We look for a crystal among 10 crystals of space group Cmc2_1 whose minimum direct gap is 1.95 eV, to within 0.10 eV. Each candidate is calculated separately with GLLB-SC, using GPAW 26.7.0. All structures come from a preceding relaxation carried out with PBEsol. Before the search, the mean atomic mass of each candidate is available. The values are these:

| candidate | mean atomic mass (u) |
|---|---|
| Cs2S3 | 72.4 |
| RbKS3 | 44.1 |
| Rb2S3 | 53.4 |
| Cs2Se3 | 100.5 |
| Rb2Se3 | 81.6 |
| Ba2CaAs2 | 92.9 |
| Li2SnO3 | 30.1 |
| K2S3 | 34.9 |
| Li2SiO3 | 15.0 |
| AlGa2N3 | 34.7 |

The choice is guided by earlier results for crystals of space group Cmc2_1. In those, crystals with a higher mean atomic mass mostly show a smaller minimum direct gap.

The first calculation, for Li2SnO3, gives 4.55 eV. The value exceeds the target. A candidate with a higher mean atomic mass is Cs2S3 (72.4 u), and its result is 2.97 eV. Joining the two latest results by a straight line, we expect the target near a mean atomic mass of 99.7 u. We take Cs2Se3, whose mean atomic mass of 100.5 u is nearest, and obtain 1.82 eV. The last two results, on a straight line, point to a mean atomic mass of roughly 97.3 u. Among those left, Ba2CaAs2 is closest (92.9 u). Result: 2.15 eV. The search ran for four runs and did not find the wanted crystal. Both the rule that steered it and the results so far call for a mean atomic mass between 92.9 u and 100.5 u. The list of untried candidates contains no crystal with a mean atomic mass in that range. The closest result was that of Cs2Se3, 1.82 eV.